**Crystals with the rock-salt structure: locating a crystal with a chosen elastic constant C44**

This search covers 8 crystals with the rock-salt structure. We seek an elastic constant C44 of 102.4 GPa within 3.0 GPa. Each candidate is calculated in turn with optB88-vdW in SIESTA. The table lists the volume per atom of each candidate, taken from earlier calculations.

```
candidate  volume per atom (Å³)
CdO                        13.5
ScS                        17.8
ScSb                       25.4
SrO                        17.3
HfN                        11.7
LaS                        25.8
YS                         21.2
ScBi                       27.2
```

In earlier results for crystals with the rock-salt structure, a lower elastic constant C44 mostly comes with a larger volume per atom. Candidates are chosen with this in mind. A first calculation, for YS, gives 23.1 GPa. Since this is too low, a crystal with a smaller volume per atom is taken next: HfN, with a volume per atom of 11.7 Å³, which gives 112.9 GPa. A straight line gives about 12.8 Å³ for the volume per atom. Among the remaining crystals, CdO (13.5 Å³) is nearest. The result is 52.7 GPa. The search found no matching crystal. Judging by the results and the guiding rule, the wanted volume per atom lies between 11.7 Å³ and 13.5 Å³. The untried candidates all fall outside these limits. Of the computed crystals, HfN came nearest, at 112.9 GPa.